Target: a density of 4.218 g/cm³ for CaMnSO2 (P4/mmm), within 0.008 g/cm³. Calculations with LDA in VASP search over pressure. Available settings for runs: 0, 2, 4 and 6 GPa, and none in between.

At 0 GPa, the result is 4.156 g/cm³.

It is known that pressure raises the density. With the current value too low, the next setting is 4 GPa, giving 4.270 g/cm³.

The last two runs, joined by a straight line, point to about 2.2 GPa. 2 GPa is the closest available and gives 4.215 g/cm³.

The result lies within tolerance, and the search is complete after three runs.